The task was to find the biaxial strain in the (001) plane that brought the maximum zone-centre phonon frequency without LO shift of TaNbAs2 (Imm2) to 267.2 cm⁻¹, within 1.0 cm⁻¹. Calculations were done with PBEsol in GPAW. Only the settings -2.4, -1.2, 0, +1.2 and +2.4 % were accessible to the calculations.

The first run, at −2.4 %, gave 290.7 cm⁻¹.

Because the first run, at an extreme setting, already gave a value that was too high, the search could only move in one direction. −1.2 % came next and gave 283.0 cm⁻¹.

A straight line through the last two runs reached the target at about +1.3 %. The nearest available setting was +1.2 %, which gave 267.8 cm⁻¹.

This met the target of 267.2 cm⁻¹ within the tolerance after three runs in total.

The runs are listed below in the order in which they were done.

```
strain (%)	max. phonon at Γ, no LO shift (cm⁻¹)
-2.4	290.7
-1.2	283.0
1.2	267.8
```